At which strain along [11-20] under uniaxial stress does the volume per atom of KYS2 (R-3m) reach 25.33 Å³, within 0.01 Å³? WC calculations in SIESTA 5.4.2 are used to find out. Only 0, +0.5, +1 and +1.5 % can be used as settings for the runs.

The search begins at 0 %, with a result of 25.16 Å³. The value so far is too low. Since stretching a crystal usually gives it more volume, the next run uses +1 %, which gives 25.29 Å³. A linear estimate from the last two points gives about +1.31 %. The closest setting available, +1.5 %, gives 25.35 Å³. No available setting reaches the target of 25.33 Å³ within the tolerance. The target lies between the results at the neighbouring settings +1 % and +1.5 %, but neither is close enough. The closest is +1.5 %, with 25.35 Å³. A straight line between the two results reaches 25.33 Å³ at about +1.33 %.